### Screening crystals of four elements by effective hole mass

This search uses PBEsol in VASP 6.6.1 to calculate the effective hole mass of 12 crystals of four elements, one at a time, until one comes to 0.55 mₑ within 0.08 mₑ. The table below shows each candidate's band gap, as found in earlier calculations.

```
candidate          band gap (eV)
Zn8SeS6O (F-43m)             0.6
HgPb2Te2Se (P3m1)            0.5
YSc2Ga3N6 (Pm)               1.1
Li2YTe2F (Cmmm)              0.4
Hf2SiSnO8 (Immm)             2.0
Mg6Te4SeS (Cm)               0.4
AlGaB2As4 (P-42m)            0.6
AlAgGe2O6 (R-3)              1.9
Hf2SiGeO8 (Pmmm)             1.6
AlAgAs2P2 (C2)               0.9
AlGa2SbAs2 (Imm2)            0.4
Mg2ZnHg3O6 (C2/m)            1.4
```

Among crystals of four elements, a larger band gap has mostly gone with a larger effective hole mass in earlier results. That is used here to pick candidates.

We start with AlGaB2As4. Its effective hole mass comes out at 0.20 mₑ. That is too low, so a crystal with a larger band gap is next: AlAgAs2P2, whose band gap is 0.9 eV. It gives 0.56 mₑ. The candidate AlAgAs2P2 meets the target with 0.56 mₑ, after two runs.